Locating the biaxial strain in the (0001) plane at which MgZnCdTe3 (P3m1) attains a target volume per atom

The target is a volume per atom of 33.2 Å³ ± 0.1 Å³ for MgZnCdTe3 (P3m1). The biaxial strain in the (0001) plane is varied and each setting is evaluated with SevenNet-l3i5 in SevenNet 0.13.0. Calculations are available only at the following settings: -0.5, 0, +0.5 and +1 %.

The first setting, +0.5 %, yields 33.7 Å³.

The current value is too high. Since stretching a crystal usually gives it more volume, the next run uses -0.5 % and gives 33.2 Å³.

With this result inside the tolerance, the search concludes after two runs.